The task was to find the biaxial strain in the (010) plane at which the in-plane stress of Si7Ge (C2/m) reached -3.52 GPa, within 0.30 GPa. This was answered with calculations using r2SCAN in VASP 6.6.1. Runs could be carried out only at -1.5, -0.75, +0.75 and +1.5 %.

We started at -0.75 %, which gave -1.67 GPa. The next setting followed from physics: more stretching needs more tensile stress. As the value was too high, we ran -1.5 %, which gave -3.37 GPa. This met the requirement, and no further runs were made.